## Locating the biaxial strain in the (0001) plane at which NiO2 (P-3m1) attains a target minimum direct gap

We determine the biaxial strain in the (0001) plane at which the minimum direct gap of NiO2 (P-3m1) reaches 1.084 eV within 0.004 eV, using PBE+D3(BJ) calculations in GPAW. Calculations are available only at the following settings: -1, -0.5, 0, +0.5 and +1 %.

At 0 %, the initial calculation yields 1.059 eV. Too low. To determine the trend, a second run is made at −1 %, yielding 1.098 eV. Taking the last two results as linear gives about −0.64 % for the target. The nearest available setting is −0.5 %, with 1.085 eV. As this is within tolerance of the target value, no further runs are needed.